Solution: choosing the strain along [100] under uniaxial stress that gives Co2Ge (Pnma) its wanted volume per atom

The task is to find the strain along [100] under uniaxial stress at which Co2Ge (Pnma) has a volume per atom of 11.49 Å³, within 0.01 Å³. The runs use PBE in VASP. At settings other than -2.25, -1.5, -0.75 and 0 %, no runs are possible.

The first run, at -0.75 %, gives 11.57 Å³. Known from physics: stretching a crystal usually gives it more volume. With the current value too high, the search moves to -2.25 % and obtains 11.49 Å³. This is within the tolerance, so the search ends here.